**La2Al2InSb (Imm2): the biaxial strain in the (001) plane for a given mean nearest-neighbour distance**

This search looks for the biaxial strain in the (001) plane that gives La2Al2InSb (Imm2) a mean nearest-neighbour distance of 2.8751 Å ± 0.0020 Å. The runs are made with r2SCAN in the unnamed code. Runs are possible only at -3, -2, -1 and 0 %.

At −2 %, the first calculation gives 2.8619 Å. So far the value is too low. It is known that stretching a crystal usually moves its atoms apart. This points to 0 % as the next setting. The result is 2.8853 Å. Joined by a straight line, the last two runs reach the target at about −0.9 %. So the next run is at −1 %, the nearest setting available. It gives 2.8744 Å. This is within the tolerance. The search ends.